The aim is to find, among 10 crystals that contain arsenic, a crystal whose band gap equals 0.813 eV to within 0.030 eV. Candidates are evaluated successively by PBE calculations with the unnamed code. The following table gives the formation energy of the candidates, taken from previous calculations.

```
candidate,structure,formation energy (eV/atom)
AlGa3In2As6,P3m1,-0.298
K4ZnAsP,R3m,-0.440
AlGaCo2Cu2As2,P2_1,-0.143
In6AsP5,Cm,-0.130
Ga3As2P,Imm2,-0.373
GaB5Sb5As,Cm,0.341
NaAsTeS,Pmm2,-0.281
GaIn3AsP3,Cm,-0.258
Rb2Li2AsBr,R3m,-0.685
Al5AsP4,R3m,-0.602
```

The choice of the next candidate is informed by earlier results for crystals that contain arsenic, in which the band gap tends to be smaller where the formation energy is higher.

We begin with NaAsTeS, for which the band gap comes out as 0.000 eV. With the result too low, Al5AsP4 is selected for its lower formation energy (-0.602 eV/atom). Its calculated value is 1.340 eV. A linear estimate places the target at a formation energy of about -0.476 eV/atom. Among the candidates still available, K4ZnAsP (-0.440 eV/atom) lies nearest and returns 0.820 eV. This crystal is therefore the one sought, and the search ends after three runs.